Which biaxial strain in the (001) plane brings the volume per atom of FeAsS (P2_1/c) to 14.03 Å³, within 0.03 Å³? The answer is sought with r2SCAN in the unnamed code. Calculations are available only at the following settings: -2.25, -1.5, -0.75 and 0 %.

At −1.5 %, the result is 13.87 Å³.
The value so far is too low. Since stretching a crystal usually gives it more volume, the next run moves to −0.75 %, which gives 14.04 Å³.
With this value inside the tolerance, no further runs are needed.